## The density of HfNiSi (half-Heusler) as a function of strain along [001] under uniaxial stress: locating a target value

Aim of this experiment: find the strain along [001] under uniaxial stress that brings the density of HfNiSi (half-Heusler) to 9.31 g/cm³ (tolerance 0.01 g/cm³). Method: PBEsol, as implemented in VASP. Keep in mind that calculations are possible at 0, +0.75, +1.5 and +2.25 % and at no other settings.

At 0 %, the first calculation gives 9.41 g/cm³. Known from physics: stretching a crystal usually lowers its density. With the current value too high, the search moves to +0.75 % and obtains 9.38 g/cm³.

A straight line through the last two runs reaches the target at about +2.50 %. The nearest available setting is +2.25 %, which gives 9.31 g/cm³. This lies within the tolerance around the target of 9.31 g/cm³, so the search ends after three runs.

The table below lists every run described above, in the order in which it was made.

| strain (%) | density (g/cm³) |
|---|---|
| 0 | 9.41 |
| 0.75 | 9.38 |
| 2.25 | 9.31 |